For Na2CoGeO4 (Pmn2_1), the biaxial strain in the (100) plane is sought at which a mean nearest-neighbour distance of 1.923 Å is obtained, with a tolerance of 0.001 Å. All runs were carried out with PBEsol in VASP 6.6.1. Runs are possible at -2, -1, 0, +1 and +2 % only, and no other settings were considered.

Starting at -1 %, the calculation yields 1.905 Å. Because stretching a crystal usually moves its atoms apart, and the current value is too low, the search was moved to +1 %. There, 1.917 Å was obtained. The last two runs define a straight line that meets the target near +2.0 %. The closest setting that can be used is +2 %, which gives 1.923 Å. This result meets the target within the tolerance. The search was accordingly concluded, three runs having been made in all.

The runs are summarized below in chronological order.

```
strain (%)	mean nearest-neighbour distance (Å)
-1	1.905
1	1.917
2	1.923
```